Which of 10 crystals that contain chlorine has a bulk modulus of 24.4 GPa, to within 2.0 GPa, is determined by calculating one candidate after another with PET-OMat-S in UPET 0.3.1.

The candidates are listed below together with their formation energy, taken from earlier calculations.

```
candidate,structure,formation energy (eV/atom)
Cs4NbBiCl12,R-3m,-1.77
CsSnI2Cl,P4/mmm,-1.25
CsNiCl3,P6_3/mmc,-1.39
Co2NCl,P3m1,-0.02
ScAlBr2Cl4,P-1,-1.75
BaNa2NCl,P4/mmm,-0.78
MgVPCl,P4/mmm,-0.51
Cs2ZrPCl,P-6m2,-0.87
Cs2SnPbCl6,P4/mmm,-1.66
Sr4H4Br3Cl,I4mm,-1.52
```

In earlier results for crystals that contain chlorine, the formation energy and the bulk modulus mostly increase together. This relation, limited to crystals that contain chlorine, served as a guide in the search.

Starting with CsNiCl3, a value of 16.0 GPa is obtained. As the value falls short of the target, a candidate with a higher formation energy is chosen, namely CsSnI2Cl (-1.25 eV/atom), which yields 17.9 GPa. From a linear estimate, a formation energy of about -0.77 eV/atom is expected to give the target. The calculation is therefore performed for BaNa2NCl (-0.78 eV/atom), the closest remaining candidate, giving 29.8 GPa. A linear estimate from the two most recent results points to a formation energy of about -0.99 eV/atom. The nearest remaining candidate is Cs2ZrPCl, with -0.87 eV/atom, for which 22.8 GPa is obtained. This is within the tolerance of the target, 24.4 GPa, and this crystal is therefore identified as the one sought. The search ended after four runs.